# How the pressure was adjusted to set the density of ThB12 (Fm-3m)

Our goal was a density of 5.510 g/cm³, within 0.010 g/cm³, for ThB12 (Fm-3m). The question was which pressure gave this, and we found out by calculation with vdW-DF-cx in VASP. We could only run calculations at 0, 2.5, 5 and 10 GPa, so we limited the search to these settings.

As a starting point we chose 0 GPa. The result was 5.482 g/cm³. We were too low at this stage. Since pressure raises the density, we moved to 5 GPa, on the side that should correct this. That run gave 5.597 g/cm³. The runs at 0 GPa and 5 GPa bracketed the target. We picked 2.5 GPa between them and got 5.540 g/cm³. Neither 0 GPa nor 2.5 GPa gave a result within the tolerance, although the target of 5.510 g/cm³ fell between them, and no setting lay between these two. The best we could do was 0 GPa, at 5.482 g/cm³. Drawing a straight line between the two results, we estimated that the target would be reached at about 1.2 GPa.

Here are all of the runs from this walkthrough, listed in the order they were made.

```
pressure (GPa)  density (g/cm³)
0                         5.482
5                         5.597
2.5                       5.540
```